The aim of this search is to find the shear strain between [0001] and [11-20] at which the minimum direct gap of AlAs (wurtzite) reaches 1.604 eV, within 0.004 eV. The question is answered with PBEsol calculations in Quantum ESPRESSO. Only the settings 0, +1.5, +3 and +4.5 % are available for the runs.

The initial run is made at 0 % and gives 1.683 eV. With the first run at an extreme setting and its value too high, all remaining choices lay on one side. Of these, +1.5 % was taken next. Its result was 1.672 eV. The last step went in the right direction but not far enough, so the next run is made further on, at +4.5 %. It gives 1.603 eV. This meets the target: at +4.5 % the result is 1.603 eV, close enough to 1.604 eV. The search took three runs. A closer estimate follows from interpolating between the runs, which gives about +4.46 % for exactly 1.604 eV.